# Screening crystals that contain copper for a given elastic constant C44

The goal is a crystal with an elastic constant C44 of 73 GPa. A deviation of up to 4 GPa is accepted. There are 11 crystals that contain copper to choose from. We calculate them one by one with PET-OMat-S in UPET 0.3.1.

For each candidate, the volume per atom is known from earlier work. The table collects these results.

| candidate | volume per atom (Å³) |
|---|---|
| ZnCuSeS (P3m1) | 20.471 |
| VCu8 (I4/mmm) | 12.159 |
| CoCu6Pt (P-6m2) | 12.325 |
| Al3NiCu (P3m1) | 14.247 |
| AlCuO2 (R-3m) | 10.198 |
| AlCuAg (half-Heusler) | 17.274 |
| CuAgIr (P3m1) | 14.634 |
| CuBr (zinc blende) | 23.178 |
| Co2Cu (I4/mmm) | 11.184 |
| AlNiCuW (P4mm) | 13.001 |
| Al4CoCu3 (P3m1) | 13.605 |

The choice follows a trend seen in earlier results for crystals that contain copper. Those with a larger volume per atom mostly have a lower elastic constant C44.

We start with Co2Cu. The calculated elastic constant C44 is 122 GPa.

Too high. The next candidate should have a larger volume per atom. CuAgIr, at 14.634 Å³, gives 41 GPa.

By a straight line through the last two results, the target needs a volume per atom of about 13.271 Å³. We pick AlNiCuW, whose volume per atom of 13.001 Å³ is closest. It gives 141 GPa.

The last two results suggest, on a straight line, a volume per atom of about 14.111 Å³. So Al3NiCu comes next, with 14.247 Å³. It gives 73 GPa.

This meets the target of 73 GPa, so the search ends here.